**A crystal with a chosen formation energy among crystals that contain molybdenum**

We look for a crystal among 11 crystals that contain molybdenum with a formation energy of −1.752 eV/atom. A result within 0.070 eV/atom counts. Each candidate is calculated on its own with PBEsol in VASP 6.6.1.

Below is the mean nearest-neighbour distance of each candidate. These numbers are from earlier calculations.

\begin{tabular}{lrr}
\hline
candidate & structure & mean nearest-neighbour distance (Å) \\
\hline
La2MoN2O2 & P-6m2 & 2.210 \\
Ti2RuMo & P4/mmm & 2.661 \\
Ir3Mo7 & P3m1 & 2.730 \\
Ti7MoN8 & P2/m & 2.093 \\
CoCuPtMo9 & P4mm & 2.705 \\
NbAl6Mo & Cmmm & 2.683 \\
TiMo3Ge8 & Pm & 2.586 \\
NbRu6Mo & P-6m2 & 2.679 \\
Sr2FeMoO6 & Fm-3m & 2.105 \\
PtMo & P-3m1 & 2.719 \\
AlFe2Mo & I4/mmm & 2.511 \\
\hline
\end{tabular}

Among crystals that contain molybdenum, a larger mean nearest-neighbour distance mostly goes with a higher formation energy. This is known from earlier results. It guided my choice. The first candidate is NbRu6Mo. Its formation energy comes out as −0.083 eV/atom. This is too high. So we pick a crystal with a smaller mean nearest-neighbour distance: La2MoN2O2, with 2.210 Å. It gives −1.752 eV/atom. That matches the target of −1.752 eV/atom within the tolerance. The search ends with this crystal.